The lattice parameter c of Zn2PI (P3m1) as a function of share of I replaced by Br

The question is which share of I replaced by Br gives Zn2PI (P3m1) a lattice parameter c of 7.364 Å, within 0.020 Å. Runs at several settings with r2SCAN in GPAW answer it. For reference, the available settings are 0, 33.3, 66.7 and 100 %, and no others.

A first run is made at 66.7 %. The result is 7.159 Å.
The value is below the target, and a single run cannot tell the direction, so we try 0 % next. The result is 7.355 Å.
The result meets the target within the tolerance, which ends the search after two runs.